The aim is to find, among 11 crystals with the half-Heusler structure, one with a maximum zone-centre phonon frequency without LO shift of 171 cm⁻¹ within 10 cm⁻¹. Candidates are calculated one by one using PET-MAD-S 1.6 in UPET.

For reference, the table below lists the mean nearest-neighbour distance of every candidate, taken from earlier calculations.

| candidate | mean nearest-neighbour distance (Å) |
|---|---|
| MgAgSb | 2.819 |
| LiInSn | 2.897 |
| LiMgSn | 2.780 |
| InPtSn | 2.780 |
| LiScSn | 2.732 |
| InIrAs | 2.674 |
| HgHF | 2.354 |
| CaTlBi | 3.240 |
| ZrPdSn | 2.751 |
| BaIBr | 3.479 |
| YCdPd | 2.875 |

In earlier results for crystals with the half-Heusler structure, crystals whose mean nearest-neighbour distance is larger mostly have a maximum zone-centre phonon frequency without LO shift that is lower. This trend steers the search. The search starts with CaTlBi. Its maximum zone-centre phonon frequency without LO shift comes out at 104 cm⁻¹. Since the value is too low, YCdPd is tried next because of its smaller mean nearest-neighbour distance of 2.875 Å. Its result is 145 cm⁻¹. A linear estimate from the last two results suggests a mean nearest-neighbour distance of roughly 2.644 Å. The nearest remaining candidate is InIrAs, at 2.674 Å, which yields 165 cm⁻¹. This is the crystal the search was looking for, so it ends here.